We want the pressure at which the lattice parameter c of MgPbSeS (R3m) comes to 21.872 Å, give or take 0.030 Å. Calculations with PW91 in GPAW should tell us. For this study, runs are limited to 0, 2, 4 and 6 GPa, with nothing in between.

The first run, at 0 GPa, gives 22.445 Å. So far the result is too high. We know that pressure usually shortens the lattice parameters, so that points to 2 GPa as the next setting. It gives 22.180 Å. The straight line through the two most recent runs hits the target around 4.3 GPa. At 4 GPa, the nearest available setting, we get 22.004 Å. A straight line through the last two runs reaches the target at about 5.5 GPa. The nearest available setting is 6 GPa, which gives 21.877 Å. Good enough: it is inside the tolerance band around 21.872 Å, so no further runs are needed.

All of the runs mentioned so far are summarised below, in the sequence in which they were made.

```
pressure (GPa)   c (Å)
0               22.445
2               22.180
4               22.004
6               21.877
```